Our goal is a crystal with a density of states near the Fermi level of 0.381 states/eV per atom, allowing 0.020 states/eV per atom either way. There are 12 crystals that contain ruthenium to choose from, and each calculation, done with PBE in Quantum ESPRESSO, covers one of them. All crystal structures were first relaxed with PBEsol, and the calculations were then done on those structures.

For every candidate the mean atomic mass is already known. Here it is:

| candidate | structure | mean atomic mass (u) |
|---|---|---|
| Ba2TiRuO6 | Pmm2 | 52 |
| PtRu3 | P-6m2 | 125 |
| CoRuSn4 | P4/mmm | 106 |
| Nb2CuRu | P4/mmm | 88 |
| Co2RuSi6 | P-3m1 | 43 |
| YRu2Si2 | I4/mmm | 69 |
| RuTeS | Cm | 87 |
| TaVRu2 | P4/mmm | 109 |
| TaRu3 | Cu3Au type | 121 |
| TiRuO4 | Cmmm | 35 |
| TaAlNiRu | P4mm | 92 |
| Ru2MoCN2 | P3m1 | 56 |

Earlier results for crystals that contain ruthenium show that those with a higher mean atomic mass mostly have a higher density of states near the Fermi level. We use this to guide the choice.

As a first try we take YRu2Si2. The calculated density of states near the Fermi level is 0.502 states/eV per atom. That's above the target. Next is Ba2TiRuO6, whose mean atomic mass is lower at 52 u, and it gives 0.368 states/eV per atom. This crystal meets the target, and we have found it after two runs.